Screening crystals that contain lead for a target elastic constant C33

Goal: find which of 14 crystals that contain lead has an elastic constant C33 of 183 GPa, within 9 GPa. We calculate the elastic constant C33 one candidate at a time with MACE-MPA-0 in MACE 0.3.16. The formation energies of the candidates come from earlier calculations and are listed below.

```
candidate	structure	formation energy (eV/atom)
Mg2PbP2	P-4m2	-0.28
HgPb2B2O6	R-3m	-1.66
GePb4	R-3m	0.29
TiRuPb2O6	P4/mmm	-1.76
Ge2SnPb	R3m	0.14
Li9Pb4	P6_3/mmc	-0.28
Fe2Co4SiPb	R-3m	-0.01
NbPbAsO6	P312	-1.92
LaTiPb	P6_3/mmc	-0.10
SnPb4Se5	I4/mmm	-0.55
ZrHfPb2O6	R3m	-2.66
HfNiPb5	P4/mmm	0.25
CaHf2PbO6	P4/mmm	-3.05
TiPbTeO2	P4/mmm	-1.29
```

For crystals that contain lead, earlier results link a higher formation energy to a lower elastic constant C33 in most cases. That guides which candidate comes next.

First candidate: Ge2SnPb. Its elastic constant C33 comes out at 64 GPa. Below target, so a lower formation energy is next: TiPbTeO2 (-1.29 eV/atom) gives 92 GPa. Too low. We pick NbPbAsO6 with a lower formation energy of -1.92 eV/atom and obtain 109 GPa. We need a higher value and turn to CaHf2PbO6, with a lower formation energy of -3.05 eV/atom. It returns 326 GPa. A straight line through the last two results puts the target at a formation energy of about -2.31 eV/atom. Of the candidates left, ZrHfPb2O6 comes nearest (-2.66 eV/atom) and gives 180 GPa. This crystal fits 183 GPa, so the search closes after five runs.